The aim of this search is to identify, among 13 crystals that contain tungsten, one whose mean nearest-neighbour distance equals 2.7750 Å to within 0.0200 Å. Each candidate was calculated individually with UPET at the PET-OMat-S level. The following table gives the known mean atomic mass for every candidate.

```
candidate,structure,mean atomic mass (u)
HfVW2Si4,Pm,88.68
WMo3N2,Imm2,83.28
NbW3,R-3m,161.11
NbVW2Si5,Cm,72.44
Ga5PtW2,P4/mmm,113.92
Ba3WS6,Fm-3m,78.82
TaCo4W,F-43m,100.09
ZrRuWN3,P-6,69.69
MnWB2,Amm2,65.10
WMoN,Imma,97.93
Nb4WCN4,R3m,62.35
ReW2S6O3,Cmmm,66.19
Ta2PtWSi2Ge2,Pm,117.78
```

The choice of the next candidate draws on earlier results for crystals that contain tungsten, in which a higher mean atomic mass was mostly accompanied by a larger mean nearest-neighbour distance.

1. The first calculation, for ZrRuWN3, yields a mean nearest-neighbour distance of 2.1153 Å.
2. The value lies below the target. The next candidate, Ta2PtWSi2Ge2, has a higher mean atomic mass of 117.78 u and yields 2.5560 Å.
3. As the result falls short of the target, we turned to NbW3, whose mean atomic mass is higher (161.11 u). The calculated value is 2.7787 Å.

This is the crystal sought, identified after three runs.